We sought the crystal among 10 crystals that contain gallium whose volume per atom is 22.84 Å³, within 0.50 Å³. The volume per atom was calculated for one candidate at a time with PET-OMat-S+D3(BJ) in UPET 0.3.1.

The table below gives the known mean atomic mass for each candidate.

| candidate | mean atomic mass (u) |
|---|---|
| Al2GaAs3 (Imm2) | 58.08 |
| GaInO3 (Cm) | 46.51 |
| Ga3NO3 (R-3m) | 38.74 |
| Ga4In4Sb4AsP3 (P3m1) | 87.07 |
| Ga12BiSb2As3P6 (P1) | 70.82 |
| GaIn5N6 (P3m1) | 60.66 |
| Ga3InN4 (P3m1) | 47.50 |
| GaInSeS (Cm) | 73.89 |
| Al3Ga3Sb3As2P (P31c) | 69.68 |
| Al6GaSbAs6 (R3m) | 57.35 |

Among crystals that contain gallium, a higher mean atomic mass mostly goes with a larger volume per atom, according to earlier results. We use this to guide the search.

GaIn5N6 was calculated first and gave a volume per atom of 15.05 Å³.

Since the value was below the target, we chose a crystal with a higher mean atomic mass. The choice was Ga12BiSb2As3P6, at 70.82 u, which gave 23.12 Å³.

It is therefore the crystal that was looked for. The search required two runs.